## Crystals of space group Cmce screened by volume per atom

We search 8 crystals of space group Cmce for a crystal whose volume per atom is 30.2 Å³ to within 0.5 Å³. Each candidate is calculated separately with r2SCAN+D3(BJ), using VASP.

We already have the mean atomic mass for each crystal, as follows.

| candidate | mean atomic mass (u) |
|---|---|
| CO2 | 15 |
| Br | 80 |
| As | 75 |
| Se2C | 57 |
| BaS2 | 67 |
| SnO | 67 |
| I | 127 |
| Cl | 35 |

For crystals of space group Cmce, earlier results suggest that the volume per atom is mostly larger where the mean atomic mass is higher. We use this as a guide.

First, Se2C is calculated, with a result of 28.8 Å³. The result is too low. Going to a higher mean atomic mass leads us to BaS2 (mean atomic mass 67 u), with a result of 30.1 Å³. This matches the target of 30.2 Å³ within the tolerance, so this crystal is the one we were looking for, found after two runs.